MgSc2C2 (P-6m2): biaxial strain in the (0001) plane required for a target strain normal to the plane

At which biaxial strain in the (0001) plane does the strain normal to the plane of MgSc2C2 (P-6m2) come to 0.25 %, within 0.03 %? This is determined with AM05 in VASP. Calculations are available only at -1, -0.5, +0.5 and +1 %.

Starting at +0.5 %, the result is -0.12 %. Because a crystal that is stretched in a plane usually gets thinner across it, a value that is too low calls for -0.5 %. This gives 0.13 %. A straight line through the last two runs reaches the target at about -0.98 %. The nearest available setting, -1 %, gives 0.26 %. The result matches the target of 0.25 % within tolerance, and no further runs are needed.